**A crystal with the chosen maximum atomic spin moment among crystals of space group P4/mmm that contain nitrogen**

Of 8 crystals of space group P4/mmm that contain nitrogen, I want the one whose maximum atomic spin moment is 2.912 μB, within 0.030 μB. Calculations with LAK in VASP 6.6.1 are done for one candidate at a time. Before these calculations, all structures were relaxed with PBE. Below, the candidates are listed with their density of states near the Fermi level, taken from earlier calculations.

```json
[
  {"candidate": "TaMn6PtN2", "DOS within 0.2 eV of the Fermi level (states/eV per atom)": 0.431},
  {"candidate": "TaCrN2", "DOS within 0.2 eV of the Fermi level (states/eV per atom)": 0.416},
  {"candidate": "HfCrN2", "DOS within 0.2 eV of the Fermi level (states/eV per atom)": 0.311},
  {"candidate": "Mn6PtIrN2", "DOS within 0.2 eV of the Fermi level (states/eV per atom)": 0.661},
  {"candidate": "ZrVN2", "DOS within 0.2 eV of the Fermi level (states/eV per atom)": 0.348},
  {"candidate": "Mn6PtRuN2", "DOS within 0.2 eV of the Fermi level (states/eV per atom)": 0.703},
  {"candidate": "Mn6FePtN2", "DOS within 0.2 eV of the Fermi level (states/eV per atom)": 0.582},
  {"candidate": "Fe2Co2N", "DOS within 0.2 eV of the Fermi level (states/eV per atom)": 0.493}
]
```

Among crystals of space group P4/mmm that contain nitrogen, the density of states near the Fermi level and the maximum atomic spin moment have mostly risen together in earlier results: where the density of states near the Fermi level is higher, the maximum atomic spin moment is usually larger. The search uses this as a guide.

ZrVN2 is calculated first and gives 1.923 μB.

Below target. The next choice is Mn6FePtN2, with a higher density of states near the Fermi level of 0.582 states/eV per atom, giving 3.610 μB.

The last two results, on a straight line, call for a density of states near the Fermi level near 0.485 states/eV per atom. Fe2Co2N comes closest with 0.493 states/eV per atom and gives 2.903 μB.

So this is the crystal that fits the target of 2.912 μB. The search ends after three runs.